### Screening of films that contain molybdenum by density of states near the Fermi level

Search over 14 films that contain molybdenum. Target density of states near the Fermi level: 0.59 states/eV per atom within 0.03 states/eV per atom. Each candidate is a separate r2SCAN calculation in the unnamed plane-wave code.

Known mean nearest-neighbour distances from earlier calculations, listed by candidate:

\begin{tabular}{lrrr}
\hline
candidate & crystal structure & film & mean nearest-neighbour distance (Å) \\
\hline
NbW2Mo(001) & – & 9 Å, Nb at the surface & 2.6787 \\
NbMo3Si2Ge2(100) & – & 10 Å, Nb at the surface & 2.5236 \\
WMo(010) & Imma & 6.7 Å & 2.6723 \\
HfTiMo2Si4(100) & C2/m & 12.5 Å & 2.4770 \\
VMo4Si2Ge(101) & I4/mcm & 4.3 Å & 2.4853 \\
Ta3WMo2(110) & P4/mmm & 6.8 Å & 2.7528 \\
TaW2Mo4(001) & – & 10 Å, Ta at the surface & 2.6486 \\
VMoN2(11-20) & P6\_3/mmc & 6.9 Å & 2.0054 \\
TaMoN(110) & P4/nmm & 10.8 Å & 2.1546 \\
TiMo2Si6(001) & C222 & 6.5 Å & 2.5055 \\
NbMo(010) & Cmmm & 9.1 Å & 2.7117 \\
MoSiC2(11-20) & P6\_3mc & 4.6 Å & 1.8608 \\
Ta4Mo2SiC5(100) & – & 10 Å, Mo at the surface & 2.1323 \\
RuMo(11-20) & WC type & 4.1 Å & 2.5160 \\
\hline
\end{tabular}

For films that contain molybdenum, earlier results link mean nearest-neighbour distance and density of states near the Fermi level. A larger mean nearest-neighbour distance mostly means a higher density of states near the Fermi level. The next candidate is chosen on that basis.

First: NbW2Mo(001). Result: 0.66 states/eV per atom. Too high. So the next pick has a smaller mean nearest-neighbour distance. TaW2Mo4(001), with 2.6486 Å, gives 0.77 states/eV per atom. Unexpected: TaW2Mo4(001) ends up further from the target. The mean nearest-neighbour distance is not the whole story. The search continues. Being too high, the result points towards a smaller mean nearest-neighbour distance, so HfTiMo2Si4(100) is tried next. Its mean nearest-neighbour distance is 2.4770 Å, and it yields 0.39 states/eV per atom. Linear estimate: mean nearest-neighbour distance about 2.5673 Å. Closest left: NbMo3Si2Ge2(100), at 2.5236 Å. Value: 0.59 states/eV per atom. This is the crystal the search was for. The search ends.